Using MACE 0.3.16 with MACE-MPA-0, we search for the biaxial strain in the (001) plane at which the volume per atom of ZrHf3O8 (P1) equals 11.634 Å³, allowing 0.010 Å³. Runs can be performed at 0, +0.5, +1 and +1.5 %, but not at any intermediate setting.

We start at 0 %, which gives 11.396 Å³. Given that stretching a crystal usually gives it more volume, we step from a result that is too low to +0.5 %. There we find 11.474 Å³. Drawing a straight line through the latest two points puts the target near +1.53 %. At +1.5 %, the closest setting, the result is 11.632 Å³. This matches the target of 11.634 Å³ within the tolerance, so the search ends.

The runs are gathered in the table that follows, in the order they were performed.

```
strain (%)  volume per atom (Å³)
0                         11.396
0.5                       11.474
1.5                       11.632
```